This entry searches 9 crystals that contain arsenic for one with a Young's modulus of 110.9 GPa, allowing 2.0 GPa. I calculate candidates in turn with PET-OMat-S+D3(BJ), using UPET 0.3.1.

Earlier calculations provide the mean nearest-neighbour distance for all candidates, listed here.

| candidate | mean nearest-neighbour distance (Å) |
|---|---|
| Al2InAs2N (I-4m2) | 2.25 |
| In7Sb3As4 (R3m) | 2.69 |
| Al5As2P3 (R3m) | 2.38 |
| Al3In3Bi3As2P (Cm) | 2.54 |
| AlGa2In2AsP4 (Cm) | 2.41 |
| AlGa4In2As7 (Imm2) | 2.50 |
| Al2GaAsP2 (I-4m2) | 2.38 |
| In5AsP4 (Imm2) | 2.56 |
| Al3In3As5P (P3m1) | 2.49 |

Among crystals that contain arsenic, the mean nearest-neighbour distance and the Young's modulus have mostly moved in opposite directions in earlier results: where the mean nearest-neighbour distance is larger, the Young's modulus is usually lower. The search uses this as a guide.

I start with AlGa2In2AsP4, which gives 98.2 GPa. The value falls short, so I move to Al5As2P3, where the mean nearest-neighbour distance is smaller (2.38 Å). It gives 111.5 GPa. The search is complete after two runs, since this crystal is the one that was looked for.